# Selecting a crystal from crystals of space group R-3m that contain sulfur by its elastic constant C13

To find the crystal among 11 crystals of space group R-3m that contain sulfur whose elastic constant C13 is 47.69 GPa, within 1.00 GPa, the candidates were calculated one by one with VASP at the PBEsol level.

For each of the candidates, the formation energy had already been calculated previously, and the values are listed below.

| candidate | formation energy (eV/atom) |
|---|---|
| NaInS2 | -0.91 |
| GaCuS2 | -0.39 |
| KLuS2 | -1.88 |
| Ni3Pb2S2 | -0.38 |
| GaAuS2 | -0.41 |
| RbLuS2 | -1.85 |
| Zn2SeS | -0.46 |
| PbSnS2 | -0.50 |
| ScCuS2 | -1.20 |
| LiSbS2 | -0.70 |
| BaHgS2 | -1.10 |

Earlier results for crystals of space group R-3m that contain sulfur show that those with a higher formation energy mostly also have a higher elastic constant C13, and this trend was used to guide the choice of candidates.

1. The first calculation was done for LiSbS2, and the result is 27.26 GPa.
2. The value is below the target, so the search moves to a candidate with a higher formation energy. This is Ni3Pb2S2, whose formation energy is -0.38 eV/atom, and it gives 54.17 GPa.
3. Drawing a straight line through the last two results, the target would be reached at a formation energy of about -0.46 eV/atom, so the nearest remaining candidate, Zn2SeS (-0.46 eV/atom), was calculated next and gives 59.82 GPa.
4. Contrary to the rule of thumb, the result for Zn2SeS went away from the target, showing that the formation energy is not all that counts, and so the search carries on. Since the result is too high, I chose a crystal with a lower formation energy next, namely PbSnS2 (-0.50 eV/atom), and it gives 47.02 GPa.

As this falls within the allowed deviation from 47.69 GPa, this crystal is the one that was sought, and the search stopped here.